We look for the pressure at which the change in volume per atom of CdSnO2 (P4/nmm) reaches -5.163 %, within 0.400 %, using PBEsol in VASP 6.6.1. The available settings are 1.5, 3, 4.5 and 6 GPa, and runs are limited to these.

The first run, at 4.5 GPa, gives -6.283 %.
The value is below the target. With only one point, the direction is unclear, so we try 3 GPa and get -4.518 %.
The search ends without a match. Between the neighbouring settings 3 GPa and 4.5 GPa the results bracket -5.163 %, but both miss the tolerance. 3 GPa comes closest at -4.518 %. Interpolating linearly, the target would be reached at about 3.5 GPa.